### Finding a set electronic permittivity among crystals with the zinc-blende structure

Search over 12 crystals with the zinc-blende structure for an electronic permittivity of 6.81, within 0.20. Method: LDA. Program: Quantum ESPRESSO 7.5. One candidate per run. Structures were relaxed with PBEsol before these calculations.

From earlier calculations, the candidates have the following values of minimum direct gap.

| candidate | minimum direct gap (eV) |
|---|---|
| GaN | 1.79 |
| GeC | 3.47 |
| GaP | 1.66 |
| ScN | 2.31 |
| MgS | 3.22 |
| AlP | 3.02 |
| AlN | 4.14 |
| BN | 8.73 |
| SiC | 4.51 |
| BeS | 5.46 |
| BP | 3.39 |
| BeO | 7.59 |

For crystals with the zinc-blende structure, earlier results indicate that the electronic permittivity is mostly lower where the minimum direct gap is larger. The search uses this to decide which candidate to try.

Run 1 is BP. Its electronic permittivity comes out as 9.20. Too high. Next is a crystal with a larger minimum direct gap, BeS at 5.46 eV. Result: 5.39. By a straight line through the two latest results, the target lies near a minimum direct gap of 4.69 eV. SiC is closest among the rest, at 4.51 eV, and gives 6.97. This is the crystal searched for. The search ends.